# Determination of the biaxial strain in the (10-10) plane that yields a prescribed minimum direct gap in ScInO3 (R3c)

A sequence of runs with PBEsol in the unnamed plane-wave code is carried out to identify the biaxial strain in the (10-10) plane at which the minimum direct gap of ScInO3 (R3c) equals 2.82 eV within 0.01 eV. The settings considered here are restricted to -1, -0.5, 0, +0.5 and +1 %.

At 0 %, a value of 2.85 eV is obtained.

Since the value is too high and the direction of change is not yet known, a second calculation is carried out at -0.5 %, yielding 2.87 eV.

Since the value departed from the target, the direction is reversed and +0.5 % is examined, giving 2.82 eV.

The result is therefore sufficiently close to the target of 2.82 eV, and no further runs were needed.